Finding the share of Ge replaced by Si that gives GeO2 (rutile) the wanted volume per atom

We want to find the share of Ge replaced by Si at which GeO2 (rutile) has a volume per atom of 8.92 Å³, within 0.05 Å³. The runs are done with rigid-ion Morse in LAMMPS 22 Jul 2025. Keep in mind that calculations are available only at 0, 25, 50, 75 and 100 %, so the answer has to be one of these settings.

Starting at 100 %, we find 8.35 Å³. A value that is too low at an extreme setting leaves only one direction open. Accordingly, 75 % was examined next, and it gave 8.62 Å³. A linear estimate from the last two points puts the target near 47 %. We take the closest setting, 50 %, and obtain 8.89 Å³. The result lies within the tolerance, and we are done.